Task: find which of 11 crystals of three elements has a volume per atom of 24.981 Å³, within 0.400 Å³. Volume per atom is calculated one candidate at a time with LDA in SIESTA. Each candidate's mean atomic mass is known in advance:

| candidate | mean atomic mass (u) |
|---|---|
| ZnCdO2 (P-4m2) | 52.4 |
| Zr2SN (R-3m) | 57.1 |
| ZrHfO4 (P2_1) | 55.6 |
| PtIrSi2 (Pmn2_1) | 110.9 |
| ZrPdSe4 (P2/m) | 85.6 |
| PtWTe4 (Cm) | 148.2 |
| ScPd5I2 (I4/mmm) | 103.9 |
| Al2SbF (P-6m2) | 48.7 |
| Hf3AlN (Cmcm) | 115.3 |
| B2AsN (P-4m2) | 27.6 |
| Zr3C2N (I4/mmm) | 52.0 |

The choice is guided by earlier results for crystals of three elements: where the mean atomic mass is higher, the volume per atom is mostly larger as well.

Starting with PtIrSi2, the calculated volume per atom is 14.213 Å³. The result is below target. Next is PtWTe4, with a higher mean atomic mass of 148.2 u, giving 25.101 Å³. This is close enough to 24.981 Å³. The crystal sought has been found after two runs.